Aim: find the biaxial strain in the (0001) plane at which In3Au2Sb (R3m) has a volume per atom of 24.02 Å³, within 0.04 Å³, using PBEsol in VASP. The only available settings are -1, 0, +1 and +2 %.

First run at +2 %: 24.27 Å³. Because stretching a crystal usually gives it more volume, a value that is too high points to +1 % as the next setting. It gives 24.13 Å³. The linear estimate from the last two runs is about +0.2 %, so the next run is at 0 %, the nearest setting: 23.95 Å³. No setting meets the target 24.02 Å³. The neighbouring settings 0 % and +1 % bracket it without either result falling within tolerance, and 0 % comes closest with 23.95 Å³. Linear interpolation between them puts the target near +0.4 %.